Worked example: the share of As replaced by Sb at which Al2GaAs2P (Cm) reaches a given lattice parameter a

Worked exercise: using MACE-MPA-0+D3(BJ) in MACE 0.3.16, determine the share of As replaced by Sb for which the lattice parameter a of Al2GaAs2P (Cm) equals 13.5819 Å to within 0.0300 Å. Only the settings 0, 25, 50, 75 and 100 % can be computed. Intermediate values are not available.

The opening run is made at 0 %, and it returns 13.1163 Å.
With the first run made at a limit of the range and its value too low, settings on only one side are left for consideration. 25 % is selected next. The result is 13.2648 Å.
From a linear estimate, about 78 % should hit the target. The closest available setting is 75 %, and its result is 13.5948 Å.
The run at 75 %, giving 13.5948 Å, satisfies the condition, and the search ends after three runs.

The runs described above are listed in the table below, in the order in which they were carried out.

```
share replaced (%)    a (Å)
0                   13.1163
25                  13.2648
75                  13.5948
```